The aim is to find the biaxial strain in the (11-20) plane at which MgB2 (P6/mmm) has a density of 2.720 g/cm³, to within 0.006 g/cm³. The runs use PBEsol in the unnamed plane-wave code. Calculations can be done at -2.4, -1.6, -0.8 and 0 % and at no other setting.

A first run at 0 % comes out at 2.684 g/cm³.
The value so far is too low. Since stretching a crystal usually lowers its density, the next setting to try is −1.6 %. It gives 2.763 g/cm³.
Drawing a straight line through the last two results gives roughly −0.73 %. The nearest setting we can use is −0.8 %, and it gives 2.722 g/cm³.
Good enough. The search is finished.